**Screening crystals of space group C2/m for a target minimum direct gap**

Among 11 crystals of space group C2/m, the aim is a minimum direct gap of 2.57 eV within 0.10 eV. Candidates are calculated one after another with PBE in Quantum ESPRESSO 7.5.

The table below lists the mean nearest-neighbour distance of each candidate, taken from earlier calculations.

```
candidate,mean nearest-neighbour distance (Å)
TiO2,1.8625
Sr2ScTaO6,2.1158
Lu4PClO4,2.2892
LiPbIO,2.1784
Y6GaInN8,2.3790
YAl3N4,2.0361
ZrO2,2.0145
NaAg4Br5,2.9130
BaSn2PbS4,2.8725
HfO2,2.0068
LaYCu2O4,1.9553
```

Since earlier results for crystals of space group C2/m show a smaller minimum direct gap mostly where the mean nearest-neighbour distance is larger, the candidates are chosen with this in mind.

For Y6GaInN8, the first candidate, the result is 0.96 eV. The next candidate, HfO2, has a smaller mean nearest-neighbour distance (2.0068 Å), as the last result was too low. It gives 5.22 eV. According to a straight line through the last two results, the target corresponds to a mean nearest-neighbour distance near 2.2383 Å. Lu4PClO4, whose mean nearest-neighbour distance of 2.2892 Å is closest among those left, yields 0.54 eV. The last two results, joined by a straight line, point to a mean nearest-neighbour distance of about 2.1667 Å. Taking LiPbIO (2.1784 Å), the closest remaining, gives 2.50 eV. That is close enough to 2.57 eV, so the search stops after four runs.